## Tuning the density of HfNb5N6 (C2/m) by share of Nb replaced by Ta

At which share of Nb replaced by Ta does the density of HfNb5N6 (C2/m) reach 13.63 g/cm³, within 0.30 g/cm³? This was determined by PBE calculations in the unnamed code. Runs can be carried out at 0, 40, 60, 80 and 100 % and at no other settings.

A first calculation at 60 % gives a value of 12.47 g/cm³.

A second run at 80 % is needed to find the direction, since the value so far is too low. It returns 13.60 g/cm³. As this lies within the tolerance around the target value, 13.63 g/cm³, the search stops here after two runs.